Our task is to find, among 11 crystals that contain gallium, a crystal whose minimum direct gap is 3.6 eV, within 0.1 eV. Each candidate is calculated in turn with G0W0@PBE, using VASP 6.6.1. The crystal structures used here had been relaxed beforehand with PBE.

We start from the mean atomic mass of the candidates, known in advance and given in the following table.

```
candidate  structure  mean atomic mass (u)
Al3GaB2N6       P3m1                 21.36
AlGa2InO6      P-3m1                 37.72
Ga4AsP3         Amm2                 55.84
GaInO3           R-3                 46.51
AlGa2As3        Imm2                 65.20
ScGaIn2O6         R3                 44.03
LiGaO2        P4/mmm                 27.17
AlGa3P4           Cm                 45.01
AlGaAg2O4      P-3m1                 47.06
AlGa3P4         P3m1                 45.01
AlGa2As3       I-4m2                 65.20
```

We let earlier results for crystals that contain gallium guide the choice. In those, a higher mean atomic mass mostly came with a smaller minimum direct gap.

The search opens with AlGaAg2O4. Its minimum direct gap is 3.3 eV.

This is too low, so we turn to a crystal with a lower mean atomic mass: ScGaIn2O6, whose mean atomic mass is 44.03 u. It gives 3.6 eV.

That is close enough to the target of 3.6 eV, so this crystal is our answer.